Which of 10 crystals that contain cadmium has a band gap of 2.507 eV, within 0.100 eV? We calculate the band gap for one candidate at a time with PBE in FLEUR MaX-R8.1. All calculations use structures relaxed beforehand with PBEsol. We already know the mean atomic mass of each candidate. The values follow.

```json
[
  {"candidate": "InCd2SbO2", "structure": "I4/mmm", "mean atomic mass (u)": 82.23},
  {"candidate": "BaCdPF", "structure": "P4/nmm", "mean atomic mass (u)": 74.93},
  {"candidate": "CdSnS2", "structure": "R-3m", "mean atomic mass (u)": 73.81},
  {"candidate": "SrCdBiF", "structure": "P4/nmm", "mean atomic mass (u)": 107.00},
  {"candidate": "MgCdHF3", "structure": "Cmcm", "mean atomic mass (u)": 32.45},
  {"candidate": "Hf2Cd", "structure": "I4/mmm", "mean atomic mass (u)": 156.46},
  {"candidate": "Cd3Pd", "structure": "Cu3Au type", "mean atomic mass (u)": 110.91},
  {"candidate": "Y2In3Cd3", "structure": "P-6m2", "mean atomic mass (u)": 107.44},
  {"candidate": "MgZn3Cd2O6", "structure": "P31m", "mean atomic mass (u)": 45.10},
  {"candidate": "MgCd2AsP", "structure": "P3m1", "mean atomic mass (u)": 71.00}
]
```

The search draws on earlier results for crystals that contain cadmium, which show that a higher mean atomic mass mostly comes with a smaller band gap. For the first candidate, MgCdHF3, the calculation yields a band gap of 4.312 eV. Too high, so we turn to InCd2SbO2, whose mean atomic mass of 82.23 u is higher. It gives 0.000 eV. We next calculate MgZn3Cd2O6, whose mean atomic mass of 45.10 u lies nearest to the estimate of about 53.29 u from a straight line through the last two results. It gives 0.731 eV. This concludes the search with no crystal found. The data collected so far, together with the rule that steers the search, require mean atomic mass between 32.45 u and 45.10 u for a crystal at 2.507 eV. None of the remaining candidates meets this condition. The closest case is that of MgZn3Cd2O6, at 0.731 eV, and the search stops after three runs.